Calculations with r2SCAN in GPAW are used to determine the share of S replaced by Se at which the band gap of CdS (zinc blende) equals 1.51 eV, within a tolerance of 0.02 eV. Each run must use one of the following settings: 0, 25, 50, 75 and 100 %.

The run at 100 % serves as a starting point and gives 1.01 eV. An extreme setting was tried first. Its result falls short of the target, which leaves settings on one side only. Next: 75 %, with 1.10 eV. The last step went in the right direction but not far enough, so the next run is made further on, at 50 %. It gives 1.20 eV. The value moved toward the target without reaching it. Continuing in the same direction, 0 % gives 1.50 eV. This agrees with the target of 1.51 eV within the tolerance, which concludes the search after four runs.